Finding the strain along [001] under uniaxial stress that gives Ni3Pd2Pt3Si4 (Pm) a prescribed mean nearest-neighbour distance

At what strain along [001] under uniaxial stress does the mean nearest-neighbour distance of Ni3Pd2Pt3Si4 (Pm) come to 2.3528 Å? A result within 0.0006 Å is accepted, and each run is made with PBE in the unnamed code. Calculations can be carried out at the following settings only: 0, +0.5, +1 and +1.5 %.

The search is begun at 0 %, where 2.3450 Å is found. The next setting is fixed by the observation that stretching a crystal usually moves its atoms apart. As the present value is too low, the run is made at +0.5 %. It gives 2.3479 Å.

If the last two points are joined by a straight line, the target is met at roughly +1.34 %. At +1.5 %, the nearest setting that can be used, the result is 2.3541 Å. As the target lies between the outcomes at +0.5 % and +1.5 %, the next run is placed at +1 %. This yields 2.3510 Å. The target of 2.3528 Å cannot be met with the available settings. It falls between the results for the adjacent settings +1 % and +1.5 %, neither of which is close enough. The setting +1.5 % is the nearest, with 2.3541 Å. By straight-line interpolation, the target would be reached at about +1.29 %.